One candidate at a time, the minimum direct gap is calculated with PBE in CP2K until one of 10 crystals of three elements gives 0.448 eV within 0.100 eV. All structures had been relaxed with PBEsol prior to the calculations. Candidates with their known mean atomic mass:

| candidate | structure | mean atomic mass (u) |
|---|---|---|
| ZnN2O6 | Pa-3 | 21.0 |
| Mg2CdO3 | Immm | 34.8 |
| Mg3Cd5O8 | P3m1 | 47.7 |
| LiAgCl2 | R-3m | 46.4 |
| GeSnTe2 | R3m | 111.6 |
| Ti3GeO8 | Cmmm | 28.7 |
| Al2Ga3Sb5 | R3m | 87.2 |
| Cs3AuTe | P6_3/mmc | 144.7 |
| Zr3Si3N8 | R3 | 33.6 |
| MnCdO3 | I4/mcm | 43.1 |

For crystals of three elements, mean atomic mass and minimum direct gap have mostly moved in opposite directions in earlier results: a higher mean atomic mass, a smaller minimum direct gap. Candidates are picked accordingly.

The first candidate, Mg2CdO3, gives 2.548 eV.

A higher mean atomic mass should lower the result. Candidate GeSnTe2 (111.6 u) gives 0.209 eV.

Since the value is below the target, Al2Ga3Sb5 follows, with its lower mean atomic mass of 87.2 u. It gives 0.329 eV.

A lower mean atomic mass should raise the result. Candidate Mg3Cd5O8 (47.7 u) gives 0.176 eV.

The result for Mg3Cd5O8 moved away from the target, against the rule of thumb. The mean atomic mass is not all that counts. Being below the target, this result points to a crystal with a lower mean atomic mass. MnCdO3, whose mean atomic mass is 43.1 u, gives 0.429 eV.

The target was 0.448 eV, and this crystal meets it. Search stopped after five runs.